### Which biaxial strain in the (001) plane gives the wanted density for CaTiO3 (cubic perovskite)

To find the biaxial strain in the (001) plane that gives CaTiO3 (cubic perovskite) a density of 3.91 g/cm³ (within 0.01 g/cm³), I ran VASP with PBE at several settings. We can only run it at -1, 0, +1 and +2 %.

I started at +2 %. That gave 3.74 g/cm³. The value is too low. From physics, stretching a crystal usually lowers its density. So the next run uses 0 %. The result is 3.85 g/cm³.

A straight line through the two latest results hits the target near -1.1 %. The nearest setting is -1 %, and there the result was 3.90 g/cm³. This lies within the tolerance of the target. The search took three runs.